In search of the right biaxial strain in the (001) plane: the in-plane stress of LiCuBr2 (P-4m2)

At which biaxial strain in the (001) plane does the in-plane stress of LiCuBr2 (P-4m2) come to -0.153 GPa, within 0.030 GPa? I tried to answer this with PET-MAD-S 1.6+D3(BJ) calculations in UPET 0.3.1. I could only run the calculations at -1.5, -0.75, +0.75 and +1.5 %, so the answer has to come from those settings.

The first calculation, at +0.75 %, comes out at 0.137 GPa. So far the value was too high. It is well established that more stretching needs more tensile stress, so the next setting to try was -0.75 %, and it gave -0.134 GPa. That is close enough to the target of -0.153 GPa, so the search ends after two runs.